## Screening crystals of space group F-43m for a given mean nearest-neighbour distance

We have 10 crystals of space group F-43m and want one with a mean nearest-neighbour distance of 2.05 Å, give or take 0.03 Å. The mean nearest-neighbour distance is calculated with PBE, using GPAW, for one crystal at a time. We do know one thing in advance: the mean atomic mass of each candidate, listed below.

| candidate | mean atomic mass (u) |
|---|---|
| ScPd5 | 96 |
| MgZn4O8 | 32 |
| SrCaHfGeO6 | 47 |
| LuInCuAu | 138 |
| MoTeS | 85 |
| CsRbSnCl6 | 61 |
| CoCuAgSn | 87 |
| CsNaGeF6 | 38 |
| MgFePbH6 | 33 |
| CsNaMnH6 | 24 |

We can use what is known about crystals of space group F-43m. In earlier results, those with a higher mean atomic mass mostly had a larger mean nearest-neighbour distance, and we choose the next candidate accordingly.

Our first calculation is for LuInCuAu, with a result of 2.93 Å.

The result is above the target, so the next candidate should have a lower mean atomic mass. We take CsRbSnCl6, whose mean atomic mass is 61 u, and get 2.75 Å.

That is too high, so we turn to a crystal with a lower mean atomic mass: CsNaMnH6, with 24 u. It gives 1.96 Å.

Fitting a straight line through the last two points, we aim for a mean atomic mass of about 28 u. That leads us to MgZn4O8 (32 u), which gives 2.01 Å.

Drawing a straight line through the two latest results, we expect the target at a mean atomic mass of about 38 u. We take CsNaGeF6, at 38 u, and obtain 2.05 Å.

That is within the tolerance, so this crystal is the one we wanted.